Finding a target bulk modulus among crystals of four elements

The question here was which of the 11 crystals of four elements reaches a bulk modulus of 158.08 GPa to within 9.00 GPa. I used SevenNet-l3i5 in SevenNet and calculated the candidates one after the other.

The following table shows the volume per atom of the candidates, as known from earlier calculations.

| candidate | structure | volume per atom (Å³) |
|---|---|---|
| Ga4Sb2AsP | R3m | 25.51 |
| CaIrS2O | Cmcm | 16.91 |
| Si2GeSnO8 | Pm | 9.48 |
| TaNbCN | C2 | 11.38 |
| Sc3Zn2GaO8 | Cm | 12.12 |
| MgZn2CdS4 | Amm2 | 23.49 |
| Y4SbAsS3 | P-6m2 | 26.72 |
| BaHf2PbO6 | Pmm2 | 14.73 |
| La4B2N3O2 | Cm | 14.77 |
| HfNb2V2N5 | I4mm | 10.52 |
| Co2NiCuSn4 | C2/m | 17.74 |

My choice was guided by a trend in earlier results for crystals of four elements: those with a larger volume per atom mostly have a lower bulk modulus.

For HfNb2V2N5, the first candidate, I got a bulk modulus of 286.70 GPa.

This was too high, so I chose a crystal with a larger volume per atom next: Co2NiCuSn4, whose volume per atom is 17.74 Å³. It gave 116.08 GPa.

A straight line through the last two results puts the target at a volume per atom of about 15.96 Å³. Of the candidates left, CaIrS2O (16.91 Å³) comes nearest, and it gave 75.38 GPa.

With CaIrS2O, the search moved away from the target instead of closer, so the volume per atom is not all that counts. I still went on with the search. To bring the result up, I went to Sc3Zn2GaO8, which has a smaller volume per atom (12.12 Å³). Its result was 153.11 GPa.

This crystal matches the target of 158.08 GPa within the tolerance, which ended my search.